Among 9 crystals that contain zirconium, we look for a mean nearest-neighbour distance of 2.07 Å, allowing a tolerance of 0.03 Å. The mean nearest-neighbour distance is computed with LDA in CP2K 2026.2, one candidate at a time. Each candidate's mean atomic mass is available beforehand and is shown below.

| candidate | mean atomic mass (u) |
|---|---|
| Zr4Sb4C (I4/mmm) | 96 |
| ZrN (NiAs type) | 53 |
| ZrB12 (Fm-3m) | 17 |
| ZrVSi2 (Pmn2_1) | 50 |
| ZrGe2SnO6 (R3m) | 45 |
| ZrSnSe3S (Cm) | 80 |
| ZrTiN2 (C2/m) | 42 |
| ZrTi3N4O2 (Amm2) | 32 |
| ZrTiAl6 (I4mm) | 38 |

In crystals that contain zirconium, as earlier results show, those with a higher mean atomic mass mostly also have a larger mean nearest-neighbour distance. The search is directed accordingly.

We start with ZrTiAl6, which gives 2.74 Å. This is too high, so a crystal with a lower mean atomic mass comes next: ZrB12, whose mean atomic mass is 17 u. It gives 1.74 Å. The last two results define a straight line that reaches the target at a mean atomic mass of about 24 u. The nearest candidate still available is ZrTi3N4O2, with 32 u, and its result is 1.88 Å. For the wanted crystal, the guiding rule and the computed results point to a mean atomic mass in the range from 32 u to 38 u. None of the candidates not yet tried lies within that range, and so the search stops after the three runs. The nearest value we obtained was 1.88 Å, for ZrTi3N4O2.